This part searches for a value of the pressure that brings the lattice parameter c of Mn2Fe2CoNi3 (P4mm) to 13.65 Å. Results within 0.01 Å count as a match. The method is SevenNet-0, and the program is SevenNet. The calculations can only be done at 0, 5, 10 and 20 GPa.

A first run is made at 0 GPa. It gives 13.75 Å. So far the result is too high. Since pressure usually shortens the lattice parameters, the next setting should be 5 GPa. The run with 5 GPa gives 13.68 Å.

The value moved toward the target, but it did not reach it. So I went further, to 10 GPa. The result is 13.65 Å. This is within the tolerance. The search is complete.